Which biaxial strain in the (0001) plane gives Ta2Nb2WC5 (R-3m) the wanted strain normal to the plane

The strain normal to the plane of Ta2Nb2WC5 (R-3m) is to be brought to -1.069 % (tolerance 0.200 %) by varying the biaxial strain in the (0001) plane. Each run uses PET-MAD-S 1.6 in UPET 0.3.1. Only the following settings are open for runs: -2, -1, +1 and +2 %.

Starting at -2 %, the result is 2.008 %. Current value: too high. Since a crystal that is stretched in a plane usually gets thinner across it, the next setting is +1 %. Result: -1.020 %. The target was -1.069 %, and this result is within tolerance. Done.